Among 12 crystals of two elements, a crystal with a shear modulus of 47.93 GPa, within 7.00 GPa, is sought. Calculations with LDA in GPAW are carried out for one candidate after another.

Earlier calculations provide the mean nearest-neighbour distance of every candidate. The values are shown below.

```
candidate,structure,mean nearest-neighbour distance (Å)
ScPd3,Cu3Au type,2.7591
InAs,zinc blende,2.6066
SiC,zinc blende,1.8773
ScZn,CsCl type,2.8191
PbTe,rock salt,3.1820
AlFe,CsCl type,2.4427
Ni3Ru,Cu3Au type,2.4827
GeS,R3m,2.5449
TaB2,P6/mmm,1.9812
ZnTe,wurtzite,2.5850
SiGe,NiAs type,2.5915
CaLi2,cubic Laves,3.1856
```

Earlier results for crystals of two elements show that those with a larger mean nearest-neighbour distance mostly have a lower shear modulus. This was used to guide the choice of candidates.

TaB2 is calculated first. A shear modulus of 226.98 GPa is obtained. Since the value is too high, a candidate with a larger mean nearest-neighbour distance is chosen. ScZn (2.8191 Å) gives 49.05 GPa. The target of 47.93 GPa is matched within the tolerance by this crystal, and the search was closed after two runs.